A target density of states near the Fermi level of 0.264 states/eV per atom for InBSb2 (P3m1), within 0.002 states/eV per atom, is approached by varying the pressure, with each run computed using WC in FLEUR. Structural relaxation was performed separately, using PBEsol, before the properties were computed. Calculations were restricted to 0, 1.5, 3, 4.5 and 6 GPa.

A value of 0.260 states/eV per atom results from the initial calculation at 0 GPa. The value from the first run at an extreme setting was found to be too low, which left settings on one side only. 3 GPa was taken next and gave 0.277 states/eV per atom. The results at 0 GPa and 3 GPa lie on either side of the target, so 1.5 GPa is chosen next. It yields 0.264 states/eV per atom. With 0.264 states/eV per atom at 1.5 GPa, the target is reached. In total, three runs were required.